Which biaxial strain in the (100) plane gives NaSb (P2_1/c) a volume per atom of 27.76 Å³, within 0.05 Å³? We answer this with PET-MAD-S 1.6+D3(BJ) calculations in UPET 0.3.1. We treat the settings as a discrete list: -2.4, -1.6, -0.8 and 0 %. A run at any value outside this list is not possible.

We start with 0 % and obtain 28.39 Å³.

So far the result is too high. We know that stretching a crystal usually gives it more volume. This points us to −1.6 %, and the run there gives 27.75 Å³. The result matches 27.76 Å³ within the tolerance, which ends the search.